The task is to find the biaxial strain in the plane normal to [001] at which V2O3 (corundum) has a pressure of -3.4 GPa, within 0.5 GPa. Calculations with PBEsol in the unnamed plane-wave code provide the answer. For this task, you pick your runs from -2.65, -2.36, +0.87 and +1.56 % and from nothing else.

The first run, at +0.87 %, gives -1.8 GPa. The current value is too high. From physics we know that stretching a crystal lowers the pressure in it, so +1.56 % is the sensible next choice. It yields -3.2 GPa. That meets the target within the tolerance. The search ends here, after two runs.